This part of the work searches over pressure for NaAuC2N2 (R-3) until its density matches 5.46 g/cm³ to within 0.04 g/cm³, using r2SCAN calculations in VASP. We can carry out the calculations at 0, 2.5, 5, 7.5 and 10 GPa, and at no other settings.

At 0 GPa, the starting point, the result is 4.38 g/cm³. Our current value is too low, and pressure raises the density. That tells us which side to search, so the next setting was 2.5 GPa, giving 4.79 g/cm³. From the last two points, a straight line hits the target at roughly 6.6 GPa. The closest setting on offer is 7.5 GPa, with a result of 5.33 g/cm³. That step went the right way but not far enough, so we moved on to 10 GPa. It gives 5.54 g/cm³. The search ends without a match. The target of 5.46 g/cm³ falls between the results for 7.5 GPa and 10 GPa, two neighbouring settings, yet both miss the tolerance. 10 GPa comes closest at 5.54 g/cm³, and interpolating linearly puts the target at roughly 9.0 GPa.